This search looked for a crystal among 9 indium-doped crystals with a maximum gap near the Fermi level of 1.911 eV, within 0.070 eV. The maximum gap near the Fermi level was computed one candidate at a time, with r2SCAN+rVV10 in the unnamed code.

For each candidate, the change in volume per atom was known from earlier calculations. The values were as follows.

| candidate | crystal structure | defect | change in volume (%) |
|---|---|---|---|
| GeSnO4 | Cmmm | In-doped, cell of 24 atoms | 4.814 |
| AlGa7Se5S3 | P3m1 | In-doped, cell of 48 atoms | 0.835 |
| Cu2O | Pn-3m | In-doped, cell of 48 atoms | 2.388 |
| MgZnGeSnO6 | R3 | In-doped, cell of 40 atoms | 2.860 |
| PdS | P4_2/m | In-doped, cell of 32 atoms | 2.218 |
| ZnMoO4 | P2/c | In-doped, cell of 24 atoms | 2.608 |
| GaCd2AgTe4 | I-42m | In-doped, cell of 32 atoms | 1.267 |
| BaBBiS4 | P-1 | In-doped, cell of 42 atoms | 1.655 |
| MoO3 | P2_1/m | In-doped, cell of 32 atoms | 0.691 |

Earlier results for indium-doped crystals showed that those with a larger change in volume per atom mostly had a larger maximum gap near the Fermi level, and this was used to guide the choice of candidates. First, In-doped PdS was calculated, giving a maximum gap near the Fermi level of 0.241 eV. Since the result was below the target, I moved to a larger change in volume per atom and took In-doped GeSnO4 (4.814 %). This gave 1.933 eV. This matched the target of 1.911 eV, and the search was stopped.